This section identifies a crystal among 9 crystals of space group R-3m that contain nitrogen whose elastic constant C33 equals 186 GPa within 10 GPa. Each candidate is calculated in turn with PBEsol in the unnamed code.

We list the formation energy of all candidates, taken from earlier calculations, in the table below.

| candidate | formation energy (eV/atom) |
|---|---|
| Sc2AlIn2N5 | −0.95 |
| ScHfN2 | −2.06 |
| Ge5SnN8 | −0.02 |
| Sc2GaIn2N5 | −0.75 |
| ScTiN2 | −2.01 |
| SnN3 | 0.72 |
| Zn2InN | 0.17 |
| Sc3AlN4 | −1.84 |
| ScZrN2 | −2.04 |

The choice of candidates follows a trend seen in earlier results for crystals of space group R-3m that contain nitrogen. In these, a higher formation energy usually comes with a lower elastic constant C33. The search begins with Sc2GaIn2N5, which yields 380 GPa. A higher formation energy should lower the result, so we calculate SnN3, with 0.72 eV/atom, and find 191 GPa. This crystal is therefore the one we look for, and the search ends.